This page records a search for the strain along [11-20] under uniaxial stress that brings the band gap of BN (wurtzite) to 6.623 eV (tolerance 0.010 eV), using G0W0@PBE in VASP 6.6.1. Structure relaxation was done earlier with PBE, and I kept those structures here. Runs are possible at -2.4, -1.6, -0.8 and 0 % and at no other settings.

The first run, at 0 %, gives 6.747 eV. Since the starting setting was already an extreme one and the result was too high, I could only move in one direction. The next run, with −0.8 %, gives 6.687 eV. By a straight line through the two latest results the target lies at about −1.65 %. At −1.6 %, the closest available, I get 6.617 eV. This meets the target of 6.623 eV within the tolerance, and I stopped after three runs.

The table below lists every run from this page in the order they were done.

```
strain (%)  band gap (eV)
0                   6.747
−0.8                6.687
−1.6                6.617
```